Which of 10 crystals of space group Pa-3 has a band gap of 1.3 eV, within 0.3 eV? To find out, the band gap was calculated for one candidate after another with LDA in the unnamed plane-wave code. The mean atomic mass of each candidate is already known and is listed in the table below.

\begin{tabular}{lr}
\hline
candidate & mean atomic mass (u) \\
\hline
CO2 & 14.7 \\
PtAs2 & 115.0 \\
GeI4 & 116.0 \\
ZnO2 & 32.5 \\
MgF2 & 20.8 \\
PtSb2 & 146.2 \\
MgO2 & 18.8 \\
ZnSe2 & 74.4 \\
SnO2 & 50.2 \\
AuSb2 & 146.8 \\
\hline
\end{tabular}

Previous results indicate that, for crystals of space group Pa-3, those with a higher mean atomic mass tend to have a smaller band gap. I used this to select the candidates.

For the first candidate, ZnO2, the band gap is 2.3 eV. As this is too high, a crystal with a higher mean atomic mass was needed, and SnO2, at 50.2 u, gives 1.1 eV. As this falls within the tolerance, this crystal is the one sought, and no further crystals were examined.